For MgZnCd6Hg2Te10 (Pm), the volume per atom is to reach 35.2 Å³, within 0.1 Å³. The biaxial strain in the (001) plane needed for this is found with PET-MAD-S 1.6 calculations in UPET. The available runs are limited to -2, -1, 0, +1 and +2 %.

The first setting is 0 %. It gives 34.4 Å³. The result so far is too low. Since stretching a crystal usually gives it more volume, the next setting is +2 %. It gives 35.2 Å³. That is within the tolerance, so no further run is needed.